The target is an electron–phonon coupling constant of 0.513, with a tolerance of 0.030, and the candidates are 10 crystals that contain carbon. Their electron–phonon coupling constant is calculated individually with r2SCAN in the unnamed code. For each candidate, the table below gives the Drude plasma energy obtained in previous calculations.

| candidate | structure | Drude plasma energy (eV) |
|---|---|---|
| Y2C | R-3m | 2.29 |
| WMoC2 | P-6m2 | 3.67 |
| Ta2Nb2CN | P3m1 | 5.24 |
| VMoSiC | P3m1 | 3.72 |
| HfTaCN | R3m | 6.94 |
| TaVC | P3m1 | 2.97 |
| TaWC | P3m1 | 5.83 |
| Nb2GaC | R-3m | 4.95 |
| Zr3CN2 | Immm | 6.81 |
| ZrMoC2 | P-6m2 | 3.07 |

Earlier results for crystals that contain carbon show that those with a higher Drude plasma energy mostly have a larger electron–phonon coupling constant. This guides the choice of the next candidate. The first calculation, for Zr3CN2, yields an electron–phonon coupling constant of 0.566. Too high a result calls for a lower Drude plasma energy. The candidate Ta2Nb2CN, at 5.24 eV, gives 0.505. With this result the search among the crystals is complete, after two runs.